We search 13 crystals that contain arsenic for one with a band gap of 0.713 eV to within 0.050 eV, running WC calculations in GPAW 26.7.0 one candidate at a time. Earlier work has given us the mean nearest-neighbour distance for all candidates, shown in the following table.

<table>
<tr><th>candidate</th><th>mean nearest-neighbour distance (Å)</th></tr>
<tr><td>MgAs4 (P2_1/c)</td><td>2.486</td></tr>
<tr><td>Al3As2P (Cc)</td><td>2.402</td></tr>
<tr><td>AlInAs2 (P4/mmm)</td><td>2.733</td></tr>
<tr><td>GaAlAs2 (P-4m2)</td><td>2.460</td></tr>
<tr><td>InAs (rock salt)</td><td>2.825</td></tr>
<tr><td>Al2AsP (R3m)</td><td>2.393</td></tr>
<tr><td>ScPdAs (half-Heusler)</td><td>2.626</td></tr>
<tr><td>Al3SbAs2 (P3m1)</td><td>2.492</td></tr>
<tr><td>AlGaSbAs (P3m1)</td><td>2.516</td></tr>
<tr><td>AlGa2SbAs2 (P3m1)</td><td>2.492</td></tr>
<tr><td>ZrAs (P6_3/mmc)</td><td>2.681</td></tr>
<tr><td>Al3As2P (P3m1)</td><td>2.413</td></tr>
<tr><td>LiAs (P4/mmm)</td><td>2.818</td></tr>
</table>

Among crystals that contain arsenic, a larger mean nearest-neighbour distance has mostly gone with a smaller band gap in earlier results, which helps us decide what to try.

Our first calculation is for ScPdAs, and it gives a band gap of 0.491 eV. The value falls short, so we look for a smaller mean nearest-neighbour distance. AlGaSbAs has 2.516 Å and gives 0.267 eV. The result for AlGaSbAs moved away from the target, against the rule of thumb, so the mean nearest-neighbour distance is not all that counts. The search goes on. Since the result is below the target, we pick a crystal with a smaller mean nearest-neighbour distance, namely Al2AsP (2.393 Å). It gives 1.252 eV. The last two results, joined by a straight line, call for a mean nearest-neighbour distance of about 2.460 Å. We take GaAlAs2, the nearest remaining match at 2.460 Å, and get 0.962 eV. That is too high, so the next candidate should have a larger mean nearest-neighbour distance: Al3SbAs2, with 2.492 Å. It gives 0.687 eV. This crystal is the one we were looking for, and the search stops here.